Finding the biaxial strain in the (010) plane at which ZrSi2O6 (C222) reaches a target mean nearest-neighbour distance

For ZrSi2O6 (C222), we look for the biaxial strain in the (010) plane that gives a mean nearest-neighbour distance of 1.6550 Å within 0.0007 Å. Each run is a calculation with rigid-ion Morse in LAMMPS 22 Jul 2025. Runs are available at 0, +1.5, +3 and +4.5 % and at no other settings.

We begin at 0 % and obtain 1.6466 Å.
Because the current value is too low and stretching a crystal usually moves its atoms apart, the setting is moved accordingly. The run at +3 % gives 1.6554 Å.
This result lies within the tolerance of the target, and the search ends here.